Which of these 15 films that contain aluminium has an electron affinity of 3.1 eV, within 0.1 eV? We calculate the electron affinity one candidate at a time, using PBE+D3(BJ) in VASP. All geometries come from a prior relaxation with PBE.

The table lists the band gap for each candidate, from earlier calculations.

```
candidate         crystal structure                    film  band gap (eV)
Al3PN2(110)                  Cmc2_1                  15.1 Å           2.36
Al4InAs2P3(010)                  Cm                   4.0 Å           2.03
AlCuTe2(110)                  I-42d                   8.6 Å           0.99
Al8SiGeC4(11-20)                  –  7 Å, Ge at the surface           0.27
AlCuH4(100)                    Cmmm                   5.9 Å           0.63
AlBAs2(11-20)                   R3m                   9.3 Å           0.43
LaAlO3(100)                  I4/mcm                   8.1 Å           3.67
AlN(110)                zinc blende                   9.3 Å           2.53
Al2InP2N(010)                     –  12 Å, N at the surface           0.54
CaAl2SiPb(11-20)               P3m1                   4.3 Å           0.75
GaAlAs2(11-20)                  R3m                  10.2 Å           0.83
Al2GaInP4(010)                   Cm                   9.9 Å           1.13
Al4AsP3(11-20)                  R3m                   5.9 Å           0.39
LiAlO2(001)                P4_12_12                   7.9 Å           3.76
Al5As2P3(11-20)                 R3m                   5.9 Å           0.37
```

In earlier results for films that contain aluminium, band gap and electron affinity mostly move in opposite directions. A larger band gap points to a smaller electron affinity. The next candidate is picked on that basis. We start with LaAlO3(100). Result: 2.4 eV. Too low. We choose AlN(110), with a smaller band gap of 2.53 eV. It gives 3.1 eV. This crystal fits the target 3.1 eV. The search ends here, after two runs.